# Choice of the strain along [010] under uniaxial stress for a prescribed band gap of Ge3SnSe4 (Pm)

We determine the strain along [010] under uniaxial stress at which the band gap of Ge3SnSe4 (Pm) reaches 1.01 eV within 0.01 eV, using HSE06 calculations in PySCF. The calculations used structures relaxed at the rev-vdW-DF2 level. Calculations are available only at the following settings: -3.6, -2.4, -1.2 and 0 %.

The first setting, -2.4 %, yields 0.97 eV.

Too low. To determine the trend, a second run is made at 0 %, yielding 1.06 eV.

Taking the last two results as linear gives about -1.3 % for the target. The nearest available setting is -1.2 %, with 1.04 eV.

The search ends without a match. Adjacent settings -2.4 % and -1.2 % bracket the target of 1.01 eV, yet both results fall outside the tolerance. The nearest result is 1.04 eV, from -1.2 %, and a straight line between the two reaches the target near -1.7 %.